The task is to find which of 16 crystals that contain zirconium has a formation energy of −2.139 eV/atom, to within 0.100 eV/atom. The formation energy is calculated for one candidate at a time with PBEsol in SIESTA. For guidance, the mean atomic mass of each candidate, already known, is tabulated below.

| candidate | structure | mean atomic mass (u) |
|---|---|---|
| Zr3HfSe8 | Cmmm | 90.33 |
| Zr2Hf2C3N | R-3m | 73.68 |
| Sr2ZrTiO6 | P4/m | 41.03 |
| ZrC | rock salt | 51.62 |
| ZrTiSi2 | Pmn2_1 | 48.82 |
| ZrSnTeSeS2 | Cc | 80.10 |
| ZrTa8Nb | P-1 | 163.17 |
| ZrHfTi2N4 | Pmmm | 52.68 |
| ZrHfCN | P3m1 | 73.93 |
| SrCaZr2O6 | Fm-3m | 40.61 |
| Zr6NiTe2 | P-62m | 95.69 |
| ZrTiN2 | Pmmn | 41.78 |
| ZrSnSe2S2 | Cc | 72.00 |
| Ba2ZrTiO6 | P4/mmm | 50.97 |
| ZrSnO4 | Pmn2_1 | 45.66 |
| Zr3N | P6_322 | 71.92 |

Earlier results for crystals that contain zirconium show that those with a higher mean atomic mass mostly have a higher formation energy. This guides the choice of candidates. The first calculation, for ZrSnTeSeS2, yields −0.835 eV/atom. The value exceeds the target. We therefore moved to Sr2ZrTiO6, whose mean atomic mass is lower at 41.03 u, and obtained −3.446 eV/atom. The last two results, joined by a straight line, point to a mean atomic mass of about 60.59 u. ZrHfTi2N4, with 52.68 u, is the closest remaining candidate and gives −2.123 eV/atom. This crystal fits the target, and the search stops here.